Among 12 crystals of four elements, one with a maximum zone-centre phonon frequency without LO shift of 257.7 cm⁻¹ (within 10.0 cm⁻¹) is sought. Candidates are calculated one after the other with r2SCAN+SOC in the unnamed code. For each candidate, mean nearest-neighbour distance is already known from earlier calculations and is listed here:

| candidate | mean nearest-neighbour distance (Å) |
|---|---|
| Cs2YInBr6 (Fm-3m) | 3.100 |
| Al4SbAsP2 (R3m) | 2.423 |
| CsKPdBr4 (Pmmm) | 2.776 |
| Ga4SbAsP2 (R3m) | 2.411 |
| KAgPdBr4 (Pmmm) | 2.679 |
| Cs2YAgBr6 (Fm-3m) | 3.030 |
| GaInBiAs (R3m) | 2.582 |
| K2TaNbO6 (P4/mmm) | 2.160 |
| Cs2YCuBr6 (Fm-3m) | 2.940 |
| Cs2NaYBr6 (Fm-3m) | 3.037 |
| In4SbAsP2 (R3m) | 2.606 |
| CdHgTeS (P3m1) | 2.623 |

Previous results on crystals of four elements were used as a guide. For these, a larger mean nearest-neighbour distance has mostly been accompanied by a lower maximum zone-centre phonon frequency without LO shift.

A first calculation for In4SbAsP2 yields 318.4 cm⁻¹.

This is too high, so a crystal with a larger mean nearest-neighbour distance is taken next: KAgPdBr4, with a mean nearest-neighbour distance of 2.679 Å. It gives 253.6 cm⁻¹.

This crystal meets the tolerance and is the one that was looked for.